Which of 15 films that contain lanthanum has a surface energy of 1.424 J/m², within 0.040 J/m²? We calculate the surface energy one candidate at a time with LDA in VASP. For each candidate, the mean nearest-neighbour distance has already been calculated, and these values are collected in the following table.

| candidate | crystal structure | film | mean nearest-neighbour distance (Å) |
|---|---|---|---|
| LaRhO3(100) | Pnma | 8.6 Å | 2.0593 |
| LaLuO3(100) | Pnma | 11.8 Å | 2.1669 |
| LaGa3Pd(100) | I-4m2 | 8.5 Å | 2.5845 |
| LaNiBN(100) | P4/nmm | 7.4 Å | 1.8305 |
| La3Sc(0001) | P6_3/mmc | 14.2 Å | 3.3650 |
| LaY(11-20) | WC type | 7.1 Å | 3.4068 |
| LaYO3(010) | P2_1/m | 5.6 Å | 2.1844 |
| LaYSc2O6(010) | Cm | 5.1 Å | 2.0243 |
| LaCl3(0001) | P6_3/m | 10.8 Å | 2.7932 |
| LaNdO3(11-20) | P3m1 | 3.8 Å | 2.1836 |
| La2NiSi3(11-20) | P-6m2 | 4.0 Å | 2.4542 |
| LaAuSb2(100) | P4/nmm | 8.8 Å | 2.8658 |
| LaLuN2(110) | P4/mmm | 12.4 Å | 2.3615 |
| LaMgSi(110) | I4_1md | 6.1 Å | 2.7363 |
| LaDyZnCd(110) | F-43m | 5.2 Å | 2.9549 |

Since earlier results for films that contain lanthanum show a larger mean nearest-neighbour distance mostly accompanying a lower surface energy, the search among them relied on this tendency.

The first candidate is LaGa3Pd(100), whose surface energy comes out as 1.304 J/m².

With the result too low, the search moves to LaLuN2(110), whose mean nearest-neighbour distance of 2.3615 Å is smaller, and obtains 0.615 J/m².

The result for LaLuN2(110) runs against the rule of thumb and away from the target, indicating that the mean nearest-neighbour distance does not fully determine it. The search proceeds. Since the result lies below the target, we turn to a crystal with a smaller mean nearest-neighbour distance, namely LaNiBN(100) (1.8305 Å), which yields 1.878 J/m².

A linear estimate from the last two results places the target near a mean nearest-neighbour distance of 2.0214 Å, so we take LaYSc2O6(010), the closest remaining candidate at 2.0243 Å, which yields 1.514 J/m².

From the last two results, a linear estimate suggests a mean nearest-neighbour distance of about 2.0722 Å. Among the remaining crystals, LaRhO3(100) (2.0593 Å) lies nearest and gives 1.661 J/m².

The result for LaRhO3(100) moved away from the target, against the rule of thumb, so the mean nearest-neighbour distance is not all that counts. The search continues. Since the result lies above the target, we turn to a crystal with a larger mean nearest-neighbour distance, namely LaYO3(010) (2.1844 Å), which yields 1.450 J/m².

The search thus ends with this crystal as the one that was sought.